For IrRu (C2/m), the mean nearest-neighbour distance depends on the thickness of a film with (100) faces. Runs with PET-MAD-S 1.6 in UPET are used to find where it equals 2.632 Å, within 0.004 Å. Only the settings 4.4, 8.8, 13.2 and 17.5 Å can be computed.

A first calculation at 17.5 Å gives 2.643 Å. The opening run sat at one end of the range of settings. Its value is too high. This leaves only the settings on one side. The search continues with 8.8 Å, which yields 2.611 Å.

The runs at 8.8 Å and 17.5 Å lie on either side of the target. We therefore calculate at 13.2 Å, obtaining 2.632 Å. This value is close enough to the target of 2.632 Å. No further run is needed.